### Finding the share of Si replaced by Ge that gives Si (diamond) a set transverse speed of sound

Target: a transverse speed of sound of 4.7 km/s for Si (diamond), within 0.1 km/s. Calculations with Tersoff in LAMMPS 22 Jul 2025 search over share of Si replaced by Ge. Available settings for runs: 0, 25, 62.5, 87.5 and 100 %, and none in between.

Starting at 62.5 % gives 3.6 km/s. The value falls short of the target, and the right direction is not yet clear. At 25 %, the result is 4.1 km/s.

Not far enough yet. Continuing to 0 % gives 4.7 km/s. The result lies within tolerance, and the search is complete after three runs.